## Looking through crystals that contain arsenic for a given band gap

We look among 10 crystals that contain arsenic for one with a band gap of 0.51 eV, within 0.03 eV. The band gap is calculated with PBE+D3(BJ) in GPAW, one candidate after another. Before these calculations, the structures were relaxed with a different method, PBEsol. As a guide, the following table lists the known mean atomic mass of each candidate.

\begin{tabular}{lr}
\hline
candidate & mean atomic mass (u) \\
\hline
AlIn4Sb2As3 (C2) & 95 \\
MgZnAsF (P3m1) & 46 \\
Al3AsP2 (Imm2) & 36 \\
GaIn4Sb3As2 (Imm2) & 104 \\
Ga2In2SbAs3 (Cm) & 89 \\
Ga2InSb2As (Imm2) & 95 \\
MgGeAs2 (Pna2\_1) & 62 \\
Ga2In2SbAsP2 (Cm) & 78 \\
Mg3SbAs (Pmm2) & 54 \\
Al8AsP7 (Cm) & 32 \\
\hline
\end{tabular}

Earlier results for crystals that contain arsenic show that those with a higher mean atomic mass mostly have a smaller band gap. We use this to guide the choice among the candidates.

Our first calculation is for Mg3SbAs, and the result is 0.34 eV.

This is too low, so the next candidate should have a lower mean atomic mass. We take MgZnAsF, with a mean atomic mass of 46 u, and obtain 0.53 eV.

Since the result falls within the tolerance, the search ends with this crystal.